Selecting among crystals that contain selenium by mean nearest-neighbour distance

There are 9 crystals that contain selenium to choose from. We look for one with a mean nearest-neighbour distance of 2.3850 Å, within 0.0100 Å, calculating one candidate at a time with PW91 in GPAW. The candidates and their known mean atomic masses appear in the table.

```
candidate	structure	mean atomic mass (u)
ZnSe	NiAs type	72.2
ZnBeSe2	P3m1	58.1
CdHgTeSe	Pmm2	129.9
Zn4TeSeS2	P3m1	66.5
CdPbTeSe	Pmm2	131.5
LiSbSeS	Pm	59.9
Zr4Se3S	Pm-3m	79.2
Mg4TeSeS2	P3m1	46.0
Zn2SeS	R3m	60.4
```

Among crystals that contain selenium, a higher mean atomic mass has mostly gone with a larger mean nearest-neighbour distance in earlier results. The search uses this to choose among the candidates.

The search starts with ZnBeSe2. The result is 2.3069 Å. This is too low, so a crystal with a higher mean atomic mass comes next. It is ZnSe, with a mean atomic mass of 72.2 u, and it gives 2.6870 Å. A straight line through the last two results puts the target at a mean atomic mass of about 61.0 u. Among the remaining candidates, Zn2SeS comes nearest with 60.4 u, and it gives 2.3849 Å. This meets the target of 2.3850 Å within the tolerance. The crystal sought has been found after three runs.